Screening crystals of space group P4/mmm that contain nitrogen for a given maximum atomic spin moment

Which of 8 crystals of space group P4/mmm that contain nitrogen has a maximum atomic spin moment of 2.84 μB, within 0.07 μB? The maximum atomic spin moment is calculated for one candidate at a time, with PBE in SIESTA 5.4.2. Earlier calculations provide the density of states near the Fermi level of all candidates. They are collected in the table below.

```
candidate  DOS within 0.2 eV of the Fermi level (states/eV per atom)
NbCrN2                                                           0.5
ZrCrN2                                                           0.4
Cd2Co6CN                                                         1.1
HfVN2                                                            0.7
VMoN2                                                            0.8
Zn2Co6BN                                                         1.0
TaCrN2                                                           0.5
Cd2Fe6CN                                                         1.0
```

Among crystals of space group P4/mmm that contain nitrogen, a higher density of states near the Fermi level mostly goes with a smaller maximum atomic spin moment, according to earlier results. The search made use of this.

TaCrN2 is calculated first. Its maximum atomic spin moment comes out as 2.72 μB.

This falls short of the target. ZrCrN2 is chosen next, since its density of states near the Fermi level of 0.4 states/eV per atom is lower. The result is 2.84 μB.

The crystal meets the condition. The search took two runs.